Search over strain along [11-20] under uniaxial stress for a specified minimum optical phonon frequency of ZnO (wurtzite)

The aim is to find the strain along [11-20] under uniaxial stress that brings the minimum optical phonon frequency of ZnO (wurtzite) to 110.02 cm⁻¹, within a tolerance of 3.00 cm⁻¹. The calculations are carried out with Tersoff in LAMMPS. The accessible settings are limited to -2, -1, 0, +1 and +2 %, and the answer is therefore confined to these values.

The initial run at +2 % returned 142.00 cm⁻¹.

Because the first run was made at the extreme setting and its result was too high, the search can proceed in one direction only. The run at 0 % followed and gave 115.75 cm⁻¹.

Since the last step did not go far enough, -1 % was tried next. The result was 99.43 cm⁻¹.

The target of 110.02 cm⁻¹ is bracketed by the results for -1 % and 0 %, which are neighbours among the available settings. Both miss the tolerance, so no setting is accepted. The result for 0 % is the closest, at 115.75 cm⁻¹. By linear interpolation the target would be reached at about -0.4 %.